### Identifying a crystal with a required Debye temperature among crystals that contain palladium

We sought, among 11 crystals that contain palladium, a crystal with a Debye temperature of 215.26 K, within 7.00 K. The Debye temperature was calculated for one candidate at a time with PET-OMAD-S in UPET. For reference, the values of mean nearest-neighbour distance obtained in earlier calculations are summarised below for all candidates.

\begin{tabular}{lrr}
\hline
candidate & structure & mean nearest-neighbour distance (Å) \\
\hline
HgPd3 & Cu3Au type & 2.8079 \\
Pd3Mo2 & Cmcm & 2.7153 \\
PdSeS & P2\_13 & 2.3283 \\
MgPd & P4/mmm & 2.7287 \\
PdPt2IrSi4 & Pm & 2.4066 \\
CaPd5 & P6/mmm & 2.7092 \\
GaCdPd10As2 & Pmmm & 2.5537 \\
ZrPdSi & half-Heusler & 2.6114 \\
LaPdPb2 & P4/mmm & 3.2612 \\
Ti2VPd3Ge3 & Amm2 & 2.5232 \\
BaPdAs & P-6m2 & 2.8089 \\
\hline
\end{tabular}

For crystals that contain palladium, earlier calculations indicate that the Debye temperature is mostly lower where the mean nearest-neighbour distance is larger. This relation informed the order in which candidates were examined.

We began with GaCdPd10As2, obtaining a Debye temperature of 314.68 K.

As the result exceeds the target, we turned to BaPdAs, whose mean nearest-neighbour distance is larger (2.8089 Å). The calculated value is 187.83 K.

A straight line through the last two results puts the target at a mean nearest-neighbour distance of about 2.7537 Å. Of the remaining candidates, MgPd comes closest (2.7287 Å), and it gives 310.51 K.

The last two results, connected by a straight line, point to a mean nearest-neighbour distance of around 2.7910 Å. Of those remaining, HgPd3 lies nearest at 2.8079 Å and yields 211.09 K.

This crystal meets the requirement, and no further candidates were examined.